The question addressed is which of 10 crystals that contain tantalum has a formation energy of -3.2428 eV/atom, within 0.1000 eV/atom. The formation energy is calculated one candidate at a time with LDA in VASP. Values of mean nearest-neighbour distance from earlier calculations are given below for each candidate.

```
candidate   structure  mean nearest-neighbour distance (Å)
Ba2TaRuO6      P4/mmm                                 2.14
TaNbC2            P-6                                 2.14
Ta2O5            Cmmm                                 1.93
Ta2N            P-31m                                 2.13
TaVO5              Pm                                 1.81
TaNbAl2Se8       C2/m                                 2.49
TaSi         P6_3/mmc                                 2.46
TaNbCN           Pmm2                                 2.22
Ta3SiB2         P-3m1                                 2.30
TaMoO4        P-42_1m                                 1.97
```

For crystals that contain tantalum, it is known from earlier results that a larger mean nearest-neighbour distance mostly goes with a higher formation energy. Candidates are chosen with this in mind.

A first calculation was made for TaMoO4, giving -2.6924 eV/atom. The last result lies above the target, which points to a crystal with a smaller mean nearest-neighbour distance. Ta2O5, at 1.93 Å, produces -3.1861 eV/atom. With this result, the crystal sought is identified, and the search is stopped.